# Searching among crystals that contain oxygen for a given band gap

Which of 9 crystals that contain oxygen has a band gap of 5.8 eV, within 0.2 eV? The band gap is calculated with LDA in the unnamed code, one candidate at a time. The candidates and their known mean atomic mass are as follows:

```
candidate            mean atomic mass (u)
Al2O3 (Cmc2_1)                      20.39
SiO2 (R-3m)                         20.03
YOF (R-3m)                          41.30
Li2O (antifluorite)                  9.96
BaCeO3 (R-3c)                       65.09
CaTiO3 (Pnma)                       27.19
In2O3 (Ia-3)                        55.53
Cs2O (R-3m)                         93.94
AlPO4 (I-4)                         20.33
```

Among crystals that contain oxygen, a higher mean atomic mass mostly goes with lower values of band gap, according to earlier results. The search uses this.

1. The search starts with Cs2O: 1.3 eV.
2. Too low. Moving to a lower mean atomic mass, the next candidate is CaTiO3 (27.19 u), which yields 2.4 eV.
3. That is too low, so a crystal with a lower mean atomic mass comes next: SiO2, with 20.03 u. It gives 5.8 eV.

The search therefore ends here with the crystal sought.